At which shear strain between [110] and [001] does the band gap of InP (zinc blende) come to 0.52 eV, within 0.01 eV? The search answers this with PBEsol calculations in Quantum ESPRESSO 7.5. Calculations are available only at 0, +1.2, +2.4 and +3.6 %.

The search starts at 0 %. The result is 0.56 eV. A value that is too high came from the first run. That run used a setting at the end of the range. The remaining candidates all lie on one side. +2.4 % comes next. The result is 0.47 eV. A linear estimate from the last two runs puts the target near +1.1 %. The closest setting that can be used is +1.2 %. The run there gives 0.52 eV. The result matches the target of 0.52 eV within the tolerance. No further run is needed.